# Identifying crystals of space group Pm that contain platinum with a target Debye temperature

From a pool of 11 crystals of space group Pm that contain platinum, one candidate at a time is calculated with PET-OMat-S in UPET 0.3.1, with the goal of finding a Debye temperature of 416 K to within 7 K.

For each candidate, the mean atomic mass is available in advance and is shown below.

```
candidate      mean atomic mass (u)
Ni3PdPt2SiGe2                 94.00
NbNi2PtSi4                    64.71
Al6Ni4CuPt                    54.61
FeCoNi8PdPt                   73.82
Pt4SiGe3                     128.29
CoNi3Pt4Si8                   77.50
Pd3Pt3SiGe2                  119.76
Pd3PtIr2Ge3                  124.07
PdPtSi                       109.86
Fe9NiPdPt                     71.90
CoPt3Si2Ge2                  105.70
```

The choice of candidates is guided by the observation, from earlier results for crystals of space group Pm that contain platinum, that a higher mean atomic mass tends to coincide with a lower Debye temperature.

The search starts with CoPt3Si2Ge2, yielding 310 K. With the value too low, a lower mean atomic mass is sought, and NbNi2PtSi4 (64.71 u) is selected. It returns 352 K. The result is below the target, so Al6Ni4CuPt, with a lower mean atomic mass of 54.61 u, is calculated next and gives 414 K. This crystal thus satisfies the target, and the search ends after three runs in total.